At which strain along [0001] under uniaxial stress does the density of GaInSbP (R3m) reach 5.24 g/cm³, within 0.01 g/cm³? PBEsol calculations in VASP answer this. The entries for this crystal cover -1.6, -0.8, 0, +0.8 and +1.6 % and no other settings.

At 0 %, the starting point, the result is 5.21 g/cm³.

The last result is too low. As stretching a crystal usually lowers its density, the next candidate is -0.8 %, whose run gives 5.23 g/cm³. With this run the target of 5.24 g/cm³ is reached within the tolerance, after two runs in all.